Goal: a mean nearest-neighbour distance of 2.5477 Å for WMoSi4 (C2/m), within 0.0030 Å, by adjusting the thickness of a film with (100) faces. Calculations: PBEsol, VASP 6.6.1. I have 3.9, 7.8, 11.7 and 15.6 Å to choose from when setting up runs, and nothing in between.

At 3.9 Å the result is 2.4927 Å. The next run uses 11.7 Å and gives 2.5494 Å. I chose it because the first run, made at the extreme setting, gave a result that was too low, so only settings on one side were left. That is within the tolerance, so the search ends here.